## Matching a target mean nearest-neighbour distance in Au2Bi (P6_3/mmc) by varying the pressure

The mean nearest-neighbour distance of Au2Bi (P6_3/mmc) is to be brought to 2.889 Å, within 0.001 Å. The required pressure is found by runs with PBE+D3, done in CP2K. The runs are limited to 0, 0.5, 1 and 1.5 GPa.

First, 0 GPa is tried. It gives 2.896 Å.

0.5 GPa is chosen next. The reason is that the current value is too high and pressure usually brings the atoms closer together. The run at 0.5 GPa gives 2.892 Å.

The target is placed at about 0.88 GPa by a straight line through the last two runs. The run at 1 GPa, the nearest setting, gives 2.889 Å.

This lies within the tolerance of the target. The search is finished after three runs.